### Finding the share of Te replaced by S that gives Ba2GeTe2Se2 (P2_1/m) a chosen lattice parameter a

At which share of Te replaced by S does the lattice parameter a of Ba2GeTe2Se2 (P2_1/m) reach 7.10 Å, within 0.04 Å? Calculations with MACE-MPA-0 in MACE answer this. Runs can be made at 0, 25, 50, 75 and 100 % only.

The first run is made at 100 %. The result is 6.97 Å. A result that is too low at an extreme setting leaves settings on one side only. The search therefore continued with 75 %. This run gave 7.12 Å. This is close enough to the target. The search took two runs in all.